**Matching a required minimum direct gap within crystals that contain aluminium**

Which of 13 crystals that contain aluminium has a minimum direct gap of 1.685 eV, within 0.200 eV? The minimum direct gap is calculated with PBE in GPAW 26.7.0 for one candidate at a time. The geometries had been optimized with PBEsol prior to the calculations reported here. For all candidates, the mean atomic mass is already available, as listed below.

```
candidate,mean atomic mass (u)
AlBN2 (R-3m),16.45
YScAlN3 (Imm2),33.81
AlB3PN3 (Cm),16.55
ScAlO3 (R3),23.99
AlGaIn2S6 (P1),51.87
AlGaIn2N4 (I-4),47.80
AlGa2In3N6 (Amm2),49.58
AlInP2 (P-4m2),50.94
Al2GaInS6 (R3),43.09
Al3Ga3InAs7 (Cm),66.38
Al4Ga4SbAs7 (Pm),64.56
YAlO3 (Imma),32.78
Al3InSb2As2 (Pmm2),73.64
```

Within crystals that contain aluminium, earlier results link a higher mean atomic mass to a smaller value of minimum direct gap in most cases. The candidates are chosen accordingly. First, YAlO3 is calculated, giving a minimum direct gap of 4.391 eV. To bring the value down, the next candidate is Al4Ga4SbAs7, with a higher mean atomic mass of 64.56 u. Its result is 0.463 eV. A linear estimate from the last two results puts the target near a mean atomic mass of 54.67 u. The nearest remaining candidate is AlGaIn2S6 (51.87 u), which yields 1.472 eV. A straight line through the last two results places the target at a mean atomic mass of about 49.19 u. Of the remaining candidates, AlGa2In3N6 comes closest with 49.58 u, and it gives 1.206 eV. The value for AlGa2In3N6 departs from the expected trend and moves away from the target. This shows that the mean atomic mass is not the sole influence. The search continues. Because the result is too low, Al2GaInS6 is calculated next. Its mean atomic mass of 43.09 u is lower, and it yields 1.835 eV. With this result the search for a crystal matching 1.685 eV is complete.